# Finding the shear strain between [110] and [001] that gives BAs (zinc blende) a wanted band gap

At which shear strain between [110] and [001] does the band gap of BAs (zinc blende) reach 0.94 eV, within 0.01 eV? To answer this, calculations with LDA in Elk are run at several settings. The structures used here were not relaxed with the same method but had been relaxed beforehand with PBEsol. In answering it, we can draw only on calculations at 0, +1.12, +2.25 and +3.38 %, the settings at which runs are possible.

The first run, at +1.12 %, gives 1.08 eV.

This is too high, and a single run does not tell us which way to move, so a second run is made at +3.38 %. It gives 0.94 eV.

Since this is within the tolerance, no further runs are needed, and the search ends after two runs.